This part looks for the strain along [11-20] under uniaxial stress that gives LaYAl2O6 (R32) a volume per atom of 10.52 Å³, within 0.01 Å³. All runs use r2SCAN+D3(BJ) in the unnamed code. The settings we can compute are limited to 0, +1.2, +2.4 and +3.6 %.

Our first run is at 0 % and gives 10.44 Å³. The value so far is too low. Since stretching a crystal usually gives it more volume, the next setting to try is +2.4 %, which gave 10.59 Å³.

Drawing a straight line through the last two results puts the target at about +1.3 %. We run at +1.2 %, the closest setting available, and get 10.52 Å³. This meets the target of 10.52 Å³ within the tolerance, so no further runs are needed.